Among 10 crystals that contain gallium, the aim was to find one with a longitudinal speed of sound of 7.05 km/s, within 0.10 km/s. Each candidate was calculated separately with PET-OMat-S in UPET 0.3.1.

The table below gives the mean atomic mass of every candidate, which was known before the search.

```
candidate       structure  mean atomic mass (u)
MnGaPtRu            F-43m                   105
AlGaPN             Pmn2_1                    35
Al2GaIn2N5            R3m                    42
Al5Ga6InSb9As3         Cm                    83
Ta3Ga               Pm-3n                   153
GaInBAs3             Imm2                    70
GaFe            CsCl type                    63
Al2GaAs2N            P3m1                    48
SrZn3Ga              I4mm                    71
NbGaNi2            P4/mmm                    70
```

The choice was guided by earlier results for crystals that contain gallium, in which a higher mean atomic mass was mostly found together with a lower longitudinal speed of sound.

The first candidate was NbGaNi2, with a calculated longitudinal speed of sound of 5.52 km/s. Since the result was below the target, I moved to a lower mean atomic mass and took Al2GaIn2N5 (42 u). This gave 6.95 km/s. This crystal was therefore the one sought, found after two runs.